### Which of the crystals that contain silver has the wanted formation energy

Which of 10 crystals that contain silver has a formation energy of −2.4928 eV/atom, within 0.0700 eV/atom? We calculate the formation energy with PBEsol in Quantum ESPRESSO 7.5, one candidate at a time.

For every candidate, we already know the mean atomic mass, listed here:

```
candidate   structure  mean atomic mass (u)
CuAgSn           I4mm                 96.71
SrNiAgP2        I-4m2                 63.23
Nb4Ag          I4/mmm                 95.90
Zn2GaAgS4        Ama2                 54.57
KSc2AgO4         C2/m                 37.61
InAg2        P6_3/mmc                110.19
AgPt        NiAs type                151.48
MgAg2GeTe4       Ama2                102.88
Ag2W3O9         P-3m1                 65.09
CuAg             P3m1                 85.71
```

The choice follows a trend from earlier results for crystals that contain silver: those with a higher mean atomic mass mostly have a higher formation energy.

1. The search starts with InAg2, whose formation energy comes out as −0.0340 eV/atom.
2. A lower mean atomic mass should bring the value down, so we try KSc2AgO4 (37.61 u) and find −2.5211 eV/atom.

This crystal is therefore the one the search looks for.